**Biaxial strain in the (10-10) plane as a control on the mean nearest-neighbour distance of Cr2O3 (R-3c)**

At which biaxial strain in the (10-10) plane does the mean nearest-neighbour distance of Cr2O3 (R-3c) reach 1.9449 Å, within 0.0010 Å? We answer this with r2SCAN calculations in VASP 6.6.1. The choice of settings is limited to -2, -1, 0, +1 and +2 %.

A first run at +1 % returns 1.9700 Å.

It is known that stretching a crystal usually moves its atoms apart. The value so far is too high, so the next run uses -1 %, with a result of 1.9548 Å.

Fitting a straight line to the last two results puts the target near -2.3 %. The run at -2 %, the nearest setting, gives 1.9446 Å.

The deviation from the target of 1.9449 Å is within the tolerance, so no further runs are needed.